## A crystal with a chosen effective electron mass among crystals that contain oxygen

One candidate at a time, PBEsol calculations in VASP give the effective electron mass of 13 crystals that contain oxygen, until one reaches 0.66 mₑ within 0.04 mₑ. Known from earlier work, the band gap of each candidate is shown below.

| candidate | structure | band gap (eV) |
|---|---|---|
| CaLiGeHO4 | P2_1 | 3.90 |
| MgZn6CdO8 | Cm | 0.76 |
| CdAgHCO3 | P-6m2 | 1.56 |
| Li2GaInO4 | C2/m | 2.85 |
| Hf3SnO8 | P3m1 | 3.88 |
| LaY3O6 | P3m1 | 3.98 |
| LaLuO3 | C2/m | 3.76 |
| Sr2ZrPbO6 | Fm-3m | 2.67 |
| Sr2ZrHfO6 | Amm2 | 3.54 |
| LiLaTi2O6 | Amm2 | 2.34 |
| La3YO6 | Pm | 3.75 |
| HfSiO4 | P-6m2 | 4.89 |
| CaSn3Pb2O9 | P4mm | 1.26 |

Within crystals that contain oxygen, earlier results link a larger band gap to a larger effective electron mass in most cases. This points the search to the next candidate. Starting with Li2GaInO4, we obtain an effective electron mass of 0.36 mₑ. The result is below the target. We turn to LaLuO3, whose band gap is larger at 3.76 eV, and obtain 1.18 mₑ. Based on a straight line through the last two values, the target lies at a band gap of approximately 3.18 eV. The closest candidate not yet calculated is Sr2ZrHfO6, at 3.54 eV, and its result is 0.66 mₑ. Its value matches the target of 0.66 mₑ within the tolerance, so this is the crystal the search looked for.